**Required share of In replaced by Ga for a target maximum zone-centre vibration frequency in InSb (zinc blende)**

For InSb (zinc blende), which share of In replaced by Ga gives a maximum zone-centre vibration frequency of 175.4 cm⁻¹ within 0.4 cm⁻¹? Calculations with rev-vdW-DF2 in CP2K answer this. The run grid is fixed at 0, 25, 50, 75 and 100 %. Points between these settings cannot be run.

We begin at 25 % and get 168.8 cm⁻¹. That is too low. One run does not show which way to go, so a second run is made at 0 %. It gives 165.2 cm⁻¹. The last two points, joined by a straight line, hit the target near 71 %. Next run: 75 %. Result: 175.4 cm⁻¹. This is within the tolerance. The search ends after three runs.